# Which of the films that contain phosphorus has the wanted ionisation energy

The task is to find which of 12 films that contain phosphorus has an ionisation energy of 5.15 eV, within 0.06 eV. The ionisation energy is calculated for one candidate at a time, with PBE in Quantum ESPRESSO. From earlier calculations, the band gap of each candidate is already known, and the values are listed below.

| candidate | crystal structure | film | band gap (eV) |
|---|---|---|---|
| Al2In3As4P(11-20) | R3m | 6.3 Å | 0.53 |
| Al4GaAs2P3(100) | Imm2 | 4.0 Å | 2.11 |
| AlIn4P5(100) | I-4 | 18.5 Å | 1.02 |
| Ga3AsP2(11-20) | P3m1 | 7.9 Å | 1.21 |
| SrIn2SbP(11-20) | P6_3mc | 8.8 Å | 0.28 |
| Al2GaP2N(100) | I-4m2 | 7.3 Å | 0.85 |
| Ga2SbP(110) | Pmn2_1 | 10.7 Å | 0.89 |
| Ga3In2P5(010) | Cm | 4.0 Å | 1.88 |
| Ga5SbAs2P2(11-20) | R3m | 8.1 Å | 1.01 |
| Cd2P3Cl(001) | C2/c | 11.3 Å | 0.20 |
| AuPS4(100) | I-4 | 6.6 Å | 1.07 |
| Ga5As4P(11-20) | R3m | 6.0 Å | 0.38 |

Among films that contain phosphorus, a larger band gap has mostly gone together with a higher ionisation energy in earlier results. This trend, which we apply only within films that contain phosphorus, guides our choice.

The first candidate is Ga5As4P(11-20), whose ionisation energy comes out at 5.08 eV. That is too low, so the next candidate should have a larger band gap: Al2In3As4P(11-20), with 0.53 eV, which gives 5.15 eV. This crystal satisfies the target of 5.15 eV, which ends the search.